## Screening crystals that contain silicon by Debye temperature

The runs below search 11 crystals that contain silicon for one with a Debye temperature of 441.7 K, within 20.0 K. Candidates are taken in turn, and each is calculated with PBE in VASP 6.6.1. Values of the volume per atom for all candidates, taken from earlier calculations, appear in the following table.

\begin{tabular}{lr}
\hline
candidate & volume per atom (Å³) \\
\hline
PtSi (wurtzite) & 19.54 \\
ScInSi2O7 (C2) & 12.14 \\
Si3Ge3N8 (R3) & 10.65 \\
ZrHfTiSiO8 (I-4m2) & 11.78 \\
SiO2 (C222\_1) & 15.75 \\
Si5PbC6 (P31m) & 11.58 \\
SiO2 (P4\_2/mnm) & 8.05 \\
ZrWSi (P3m1) & 18.29 \\
K2SiF6 (Fm-3m) & 15.66 \\
SiO2 (P4\_12\_12) & 15.36 \\
TiNiSi (half-Heusler) & 14.44 \\
\hline
\end{tabular}

In earlier results for crystals that contain silicon, a lower Debye temperature mostly appears together with a larger volume per atom, and the search used this relation to decide which candidates to calculate.

The first candidate is ZrWSi, which gives 252.4 K.

To bring the value up, the search turns to SiO2 (P4_12_12), which has a smaller volume per atom of 15.36 Å³. Its result is 559.1 K.

According to a linear estimate based on the last two results, a volume per atom of about 16.48 Å³ should meet the target. Of the remaining candidates, SiO2 (C222_1) lies closest at 15.75 Å³, and the calculation returns 487.1 K.

The search ended after three runs without a match. Taken together, the results so far and the rule that guided the search point to a crystal with a volume per atom between 15.75 Å³ and 18.29 Å³, but none of the untried candidates falls in that range. The closest result was that of SiO2 (C222_1), at 487.1 K.